## Searching crystals of space group Cm for a wanted minimum direct gap

To find a minimum direct gap of 0.68 eV within 0.10 eV among 14 crystals of space group Cm, we calculated the candidates one at a time with PBE in SIESTA.

Earlier calculations give the mean nearest-neighbour distance of each candidate, listed below.

| candidate | mean nearest-neighbour distance (Å) |
|---|---|
| MgCd2HgTe4 | 2.8358 |
| Bi3SbTe5Se | 3.0478 |
| ScAl2GaO6 | 1.8365 |
| KLiMoO4 | 1.9293 |
| Zn3Cd5Te8 | 2.7758 |
| ScAl2GaN4 | 1.9399 |
| Zn3Cd5S8 | 2.4535 |
| NbVO5 | 1.7764 |
| Sc2GaIn2N5 | 2.2301 |
| Al4SbP3 | 2.4234 |
| AlGa4InP6 | 2.4066 |
| YAlGaN3 | 1.9761 |
| ScAl2In3N6 | 2.0074 |
| GaIn2BN4 | 1.8210 |

Since earlier results for crystals of space group Cm show a larger mean nearest-neighbour distance mostly going with a smaller minimum direct gap, the search follows that pattern when choosing candidates.

A first calculation for AlGa4InP6 gives a minimum direct gap of 1.26 eV.

Too high. We move to a larger mean nearest-neighbour distance and try Zn3Cd5S8 (2.4535 Å), which gives 1.35 eV.

The rule of thumb fails for Zn3Cd5S8, whose result is further from the target. So the mean nearest-neighbour distance alone isn't enough, and the search continues. Since that is too high, we pick Zn3Cd5Te8, whose mean nearest-neighbour distance is larger at 2.7758 Å. Its result is 0.68 eV.

That matches the target of 0.68 eV, so the search ends here.